Calculations with PBE in CP2K were used to find the biaxial strain in the (100) plane that brought the minimum direct gap of TiWO5 (Pmn2_1) to 1.31 eV, within 0.03 eV. We could run the calculations at -1.5, -0.75, 0, +0.75 and +1.5 %, and at no other settings.

The first run, at 0 %, gave 1.62 eV.

Since the value was too high and one run gave no direction, the next run was placed at +0.75 %. Result: 1.75 eV.

Fitting a straight line to the last two runs gave about -1.79 %. The closest setting on hand, -1.5 %, was run next and gave 1.32 eV.

The result lay within the tolerance, so the search stopped there.